For Nb3Mo3C4 (P4mm), I determine with PBEsol calculations in VASP the pressure at which the volume per atom comes to 12.055 Å³ within 0.010 Å³. The settings available to me were 0, 2.5, 5 and 7.5 GPa, and I have no results in between.

I start at 7.5 GPa and obtain 11.749 Å³. At this point my result was too low. It is known that pressure lowers the volume per atom, so the next setting I chose was 2.5 GPa, and it yielded 11.944 Å³. Following a straight line through the last two runs, the target should lie near −0.3 GPa. The nearest available setting, 0 GPa, gives 12.049 Å³. The result agrees with 12.055 Å³ within the tolerance, which concluded the search. In total I made three runs.